## Tuning the volume per atom of ZrTiO4 (Pmmm) by strain along [010] under uniaxial stress

Task: find the strain along [010] under uniaxial stress at which the volume per atom of ZrTiO4 (Pmmm) reaches 11.832 Å³, within 0.020 Å³. Calculations with r2SCAN in VASP 6.6.1 answer this. Runs are possible only at -2.4, -1.2, 0, +1.2 and +2.4 %.

Run one: 0 %, giving 11.723 Å³.

The value so far is too low. Since stretching a crystal usually gives it more volume, the next setting is +2.4 %. It gives 11.936 Å³.

Drawing a straight line through the last two results puts the target at about +1.2 %. The run at +1.2 %, the nearest setting, gives 11.828 Å³.

That meets the target: +1.2 %, with 11.828 Å³, after three runs.